Which of 10 films that contain niobium has a net spin moment per atom of 0.324 μB, within 0.020 μB? The net spin moment per atom is calculated with PBEsol in Quantum ESPRESSO 7.5, one candidate at a time. For each candidate, the mean nearest-neighbour distance is already known from previous calculations:

```
candidate,crystal structure,film,mean nearest-neighbour distance (Å)
NbMnP2(10-10),P-3m1,11.3 Å,2.339
BaNbMnAs2(100),I-4m2,4.0 Å,2.603
NbVO4(110),I4_1md,4.7 Å,1.852
Nb2CrCN2(001),Immm,13.8 Å,2.087
NbZn2Fe(110),P4/mmm,7.7 Å,2.540
NbCrO4(100),I-4m2,7.7 Å,1.895
TiNbO4(010),Pnc2,4.7 Å,1.839
Nb3V2N5(11-20),–,"7 Å, V at the surface",2.076
NbVN2(11-20),P-6m2,7.1 Å,2.017
NbMnAs2(11-20),P-3m1,6.8 Å,2.480
```

For films that contain niobium, previous results suggest a simple guide: where the mean nearest-neighbour distance is larger, the net spin moment per atom is mostly larger as well. The candidates are picked with this in mind.

The first candidate is BaNbMnAs2(100), with a net spin moment per atom of 0.384 μB. That is too high, so the next candidate has a smaller mean nearest-neighbour distance: NbZn2Fe(110), with 2.540 Å. It gives 0.625 μB. Contrary to the rule of thumb, NbZn2Fe(110) takes the value further from the target. Clearly the mean nearest-neighbour distance is not the only factor, and we go on. Since the result lies above the target, we turn to a crystal with a smaller mean nearest-neighbour distance. This is Nb2CrCN2(001), at 2.087 Å, and it gives 0.379 μB. A linear estimate from the last two results places the target near a mean nearest-neighbour distance of 1.986 Å. The closest remaining candidate is NbVN2(11-20), at 2.017 Å. It gives 0.181 μB. A straight line through the last two results puts the target at a mean nearest-neighbour distance of about 2.068 Å. Of the candidates left, Nb3V2N5(11-20) comes nearest (2.076 Å), and it gives 0.310 μB. This crystal is the one that was looked for, so the search ends here.